At which biaxial strain in the (111) plane does the mean nearest-neighbour distance of Si (Pm-3m) reach 2.5022 Å, within 0.0010 Å? We answer this with PET-OMAD-S calculations in UPET. The available runs cover -2, -1, 0, +1 and +2 % and no other settings.

We start at 0 % and obtain 2.5101 Å. So far the result is too high. It is known that stretching a crystal usually moves its atoms apart. This points to −2 % as the next setting, which yields 2.5021 Å. With 2.5021 Å at −2 %, the target of 2.5022 Å is met after two runs. Exactly 2.5022 Å would occur at about −1.97 %, interpolated between the runs.